The band gap of LiAlO2 (R-3m) depends on the pressure. Using PBE+D4 in VASP, we search for the setting that brings it to 6.528 eV, within 0.010 eV. The setup permits calculations at 0, 1.5, 3 and 4.5 GPa, and no other values can be chosen.

At 0 GPa, the calculation yields 6.428 eV.
An extreme setting was tried first. Its result falls short of the target, which leaves settings on one side only. Next: 3 GPa, with 6.624 eV.
According to a straight line through the last two points, the target lies at roughly 1.5 GPa. At 1.5 GPa, the nearest available setting, the value is 6.528 eV.
The result falls within the tolerance, and the search stops after three runs.